Among 10 crystals that contain gallium, one with a band gap of 0.811 eV, within 0.040 eV, is sought. Calculations use PBEsol in Quantum ESPRESSO 7.5, for one candidate at a time. The following table lists the volume per atom of the candidates. All values come from earlier calculations.

| candidate | structure | volume per atom (Å³) |
|---|---|---|
| Al2GaAsN4 | Pm | 11.520 |
| AlGaIn2N4 | Cmmm | 11.065 |
| Cs2GaAuCl6 | Fm-3m | 26.013 |
| GaAuO2 | P6_3/mmc | 11.977 |
| Mg3GaAs | Pm-3m | 24.567 |
| AlGa2SbP2 | Cm | 22.737 |
| GaInS3 | C2/m | 21.413 |
| Y2AlGaN4 | P2/m | 11.556 |
| GaIn2SbAs2 | Imm2 | 28.184 |
| ZnAl3GaCdO8 | R3m | 10.260 |

In earlier results for crystals that contain gallium, the volume per atom and the band gap mostly move in opposite directions. A larger volume per atom thus points to a smaller band gap. This guides the choice.

The search begins with Al2GaAsN4, which gives a band gap of 0.173 eV. The result is too low. We turn to a smaller volume per atom and choose ZnAl3GaCdO8 (10.260 Å³). It yields 2.821 eV. The last two results suggest, on a straight line, a volume per atom of about 11.216 Å³. So AlGaIn2N4 comes next, with 11.065 Å³. It gives 0.698 eV. No crystal was found. The window for the volume per atom was 10.260 Å³ to 11.065 Å³. This window follows from the data and from the rule behind the search. None of the untried candidates falls inside it. The closest result was 0.698 eV, for AlGaIn2N4.